# Finding the strain along [100] under uniaxial stress that gives CsK3Hg4Sb4 (P2/m) a chosen volume per atom

Here we search for one setting. What strain along [100] under uniaxial stress brings the volume per atom of CsK3Hg4Sb4 (P2/m) to 38.4 Å³? We accept any result within 0.1 Å³. The runs use VASP 6.6.1 with PBE. Runs are possible at 0, +1.5, +3 and +4.5 %, and at no other setting.

We begin with a run at 0 %. It returns 38.0 Å³. So far the value is too low. Since stretching a crystal usually gives it more volume, the search moves to +3 %. That run gives 38.5 Å³. That is within the tolerance, so the search ends. Between the runs, interpolation places exactly 38.4 Å³ near +2.40 %.